**Searching crystals of space group Pm for a crystal with the effective electron mass I need**

The search covers 11 crystals of space group Pm, looking for an effective electron mass of 0.090 mₑ within 0.020 mₑ, and each candidate is calculated individually with r2SCAN in VASP.

The candidates and their band gaps, as obtained in earlier calculations, are as follows:

```
candidate,band gap (eV)
Mg2BeCd2HgSe6,1.542
HfSi2GeO8,2.573
Al3GaSb3P,0.728
Al3P2N,0.862
Sc3InO6,3.306
Al2GaIn3As6,0.721
KNaH2Se2,3.034
Mg2ZnCd5O8,0.634
Al5InAs5P,1.506
Al5InP4N2,0.872
In2AsP,0.518
```

Since earlier results for crystals of space group Pm show that a larger band gap mostly comes with a larger effective electron mass, that relation is used to decide which candidate to try. First up is Sc3InO6, with a result of 0.525 mₑ. The result is too high, so a crystal whose band gap is smaller comes next. That is Al5InAs5P (1.506 eV), which gives 0.317 mₑ. As the result lies above the target, the search continues with Mg2ZnCd5O8, where the band gap is smaller at 0.634 eV, and obtains 0.168 mₑ. Being too high, this calls for a candidate with a band gap that is smaller. In2AsP, at 0.518 eV, gives 0.038 mₑ. Going by the results so far and the rule that guided the search, the crystal we want should have a band gap somewhere between 0.518 eV and 0.634 eV, but none of the candidates still untried falls in that range. The closest result came from In2AsP, at 0.038 mₑ, so this is where the search ends after four runs.